The question here is which share of Ga replaced by Sc gives GaInCu2O4 (P-3m1) a density of 5.721 g/cm³, within 0.040 g/cm³. We calculate the density with PBE, using CP2K 2026.2. We can only run the calculations at 0, 33.3, 66.7 and 100 %.

We start at 0 % and obtain 5.991 g/cm³. I start at one end of the range, and the result is too high. This leaves settings on one side only. With 33.3 %, the value becomes 5.741 g/cm³. This lies within the tolerance of the target, so the search ends after two runs.